Searching crystals with the half-Heusler structure for a chosen maximum zone-centre phonon frequency without LO shift

Among 8 crystals with the half-Heusler structure, we look for a maximum zone-centre phonon frequency without LO shift of 247 cm⁻¹, within 2 cm⁻¹. Calculations with WC in GPAW handle one candidate at a time. The bulk modulus of every candidate is known from previous calculations. Here they are.

| candidate | bulk modulus (GPa) |
|---|---|
| ZrCoAs | 166.8 |
| ScPdAs | 119.8 |
| ZrCoP | 182.4 |
| HfInAu | 127.6 |
| TiInAu | 120.3 |
| HfNiGe | 158.4 |
| ScPdP | 130.1 |
| TaPtSi | 198.4 |

Among crystals with the half-Heusler structure, a higher bulk modulus usually goes with a higher maximum zone-centre phonon frequency without LO shift. The search uses this as a guide.

The first candidate is HfInAu. Its maximum zone-centre phonon frequency without LO shift comes out at 163 cm⁻¹.

This is below the target. A candidate with a higher bulk modulus should help, and ZrCoP has one, at 182.4 GPa. Its result is 302 cm⁻¹.

Following a straight line through the last two points leads to a bulk modulus of about 160.7 GPa. Among the remaining crystals, HfNiGe is closest, at 158.4 GPa. It yields 249 cm⁻¹.

It lies within the tolerance, so this is the crystal that was sought. The search took three runs.